## A search through crystals that contain niobium for a wanted formation energy

Which of 14 crystals that contain niobium has a formation energy of −2.693 eV/atom, within 0.100 eV/atom? To answer this, the formation energy was calculated one candidate at a time using r2SCAN in GPAW. Each candidate is listed below together with its mean atomic mass, which was known in advance.

```
candidate,mean atomic mass (u)
TaNb2Ru9 (Cmmm),106.37
Nb3AsP2 (C2),69.26
Ti2NbCo8Cu (Pmm2),60.30
Ti3NbSi2Ge2 (Pmm2),54.74
TaNbMo6 (P4/mmm),106.19
NbVO4 (I-4m2),34.64
Nb2AsN (Pc),68.69
Na2TaNbS6 (R3),51.22
Ta3Nb3C4N2 (Pm),74.80
Ta2NbVC4 (Pmm2),69.22
NbCo2 (cubic Laves),70.26
Ti3NbSi2Ge2 (Pmmm),54.74
Nb3V2CN4 (Amm2),44.86
Ta2NbVO10 (Pm),47.55
```

For crystals that contain niobium, earlier results indicate that a higher mean atomic mass usually goes together with a higher formation energy. This helped in deciding which candidate to try.

1. Starting with Nb3AsP2, the formation energy comes out as −1.004 eV/atom.
2. Because the last result is too high, NbVO4 was taken next, as its mean atomic mass of 34.64 u is lower, and the calculation gives −2.760 eV/atom.

This is close enough to the target of −2.693 eV/atom, so this crystal is the one that was sought, found after two runs.